For SiGeO4 (Cmmm), we search for the pressure that brings the lattice parameter b to 6.0632 Å, within 0.0030 Å. Each run uses PBEsol+D3 in SIESTA 5.4.2. The available runs use 0, 1.5, 3 and 6 GPa, and nothing lies in between.

At 0 GPa, the first calculation yields 6.1239 Å. At this point the value is too high. The next run uses 3 GPa, because pressure usually shortens the lattice parameters, and it gives 6.0932 Å. A straight line through the last two runs reaches the target at about 5.9 GPa. The nearest available setting is 6 GPa, and it gives 6.0644 Å. The search ends here, since the result matches 6.0632 Å within the tolerance.